Target work function in films with (010) faces that contain germanium

We look for a work function of 4.4 eV, within 0.1 eV, among 12 films with (010) faces that contain germanium. Each candidate gets its own PBEsol calculation in GPAW 26.7.0.

The mean nearest-neighbour distance of every candidate has been calculated before. These values appear in the table.

```
candidate        crystal structure                    film  mean nearest-neighbour distance (Å)
PdGe(010)                     Pnma                   5.3 Å                                 2.46
Nb2GeS(010)                   Imm2                   5.2 Å                                 2.50
SiGeC(010)                    Imm2                   6.9 Å                                 2.00
Si3Ge3PbC(010)                  Cm                   7.7 Å                                 2.16
Si2GeSnC2(010)                  Cm                   5.1 Å                                 1.99
WMoSi2Ge2(010)                   –  8 Å, Ge at the surface                                 2.60
TaW2Si4Ge2(010)                 Cm                   4.6 Å                                 2.53
Y2Al2SiGe(010)                Amm2                   4.0 Å                                 2.67
CoPtSiGe(010)               Pmc2_1                  18.1 Å                                 2.31
NiPdGe2(010)                Pmn2_1                  16.7 Å                                 2.41
Si6Ge3C(010)                    Cm                   5.6 Å                                 2.20
Si3GeSnC3(010)                  Cm                  10.3 Å                                 1.96
```

Earlier work on films with (010) faces that contain germanium links mean nearest-neighbour distance to work function. A larger mean nearest-neighbour distance mostly comes with a smaller work function. The choice of candidates follows this.

The search begins with NiPdGe2(010). The result is 4.7 eV.

Too high. Next comes TaW2Si4Ge2(010), whose mean nearest-neighbour distance is larger at 2.53 Å. Its result is 4.6 eV.

This is too high. The next candidate should have a larger mean nearest-neighbour distance. Y2Al2SiGe(010), at 2.67 Å, gives 3.7 eV.

A linear estimate from the last two results points to a mean nearest-neighbour distance of about 2.56 Å. The closest candidate left is WMoSi2Ge2(010), with 2.60 Å. Its result is 4.4 eV.

This is within the tolerance. The search is complete.